Matching a required refractive index at 589 nm with excitons within a set of crystals that contain oxygen

From 11 crystals that contain oxygen, a crystal is to be identified whose refractive index at 589 nm with excitons is 1.908, within 0.020. The refractive index at 589 nm with excitons is obtained one candidate at a time from HSE06+BSE calculations in VASP. The structures entering these calculations were taken from an earlier relaxation with r2SCAN.

Already known for all candidates is the mean atomic mass, listed in the table below.

```
candidate  structure  mean atomic mass (u)
HfSi3O8         C2/m                 32.56
MgCdO2          Pmmn                 42.18
MgSO4           Cmcm                 20.06
Zn2SiSnO6         R3                 37.35
LaAlO3          R-3c                 42.78
MgTi2PbO6       Pmm2                 42.32
VGa3O7           R3m                 33.83
Ge2N2O        Cmc2_1                 37.85
Hf3TiO8         Immm                 59.28
MoPbO4        I4_1/a                 61.19
SrHfO3           R-3                 62.82
```

The choice is guided by earlier results for crystals that contain oxygen: where the mean atomic mass is higher, the refractive index at 589 nm with excitons is mostly higher as well.

For Hf3TiO8, the first candidate, the calculation gives 2.229.

The value is too high. Taking MgCdO2 next, whose mean atomic mass is 42.18 u and thus lower, gives 2.232.

The rule of thumb fails for MgCdO2, whose result moved away from the target. The mean atomic mass is thus not decisive on its own, and further candidates are calculated. As the value exceeds the target, the next candidate should have a lower mean atomic mass. This is MgSO4, at 20.06 u, which gives 1.666.

The last two results, joined by a straight line, point to a mean atomic mass of about 29.52 u. The nearest candidate left is HfSi3O8 (32.56 u), which gives 1.915.

This lies within the tolerance, and the crystal is accordingly the one sought.